In this part we want to find the strain along [100] under uniaxial stress at which the volume per atom of BaH2 (Pnma) reaches 17.378 Å³, within 0.020 Å³. To answer this we ran calculations with PBEsol in VASP. The runs were limited to -2.4, -1.2, 0, +1.2 and +2.4 %, so no other settings were available to us.

The first run, at 0 %, gives 17.497 Å³.

Our current value is too high. From physics we expect that stretching a crystal usually gives it more volume. Following that, we chose -1.2 %, and it gave 17.380 Å³. This is close enough to 17.378 Å³, and we are done after two runs.